Choosing the strain along [100] under uniaxial stress at which SiGe2Sn (Pmm2) attains a required mean nearest-neighbour distance

For SiGe2Sn (Pmm2), which strain along [100] under uniaxial stress gives a mean nearest-neighbour distance of 2.5137 Å, within 0.0007 Å? We answer this with calculations in UPET, using PET-OMat-S. Only the settings -2.4, -1.6, -0.8 and 0 % are available for calculation.

We begin at 0 %, which gives 2.5224 Å.

The current value is too high. It is known that stretching a crystal usually moves its atoms apart, so the appropriate next step is -0.8 %, for which the value is 2.5177 Å.

The last two points, joined by a straight line, reach the target at about -1.48 %. The closest available setting, -1.6 %, gives 2.5133 Å.

This is within the tolerance of the target, and the search is complete.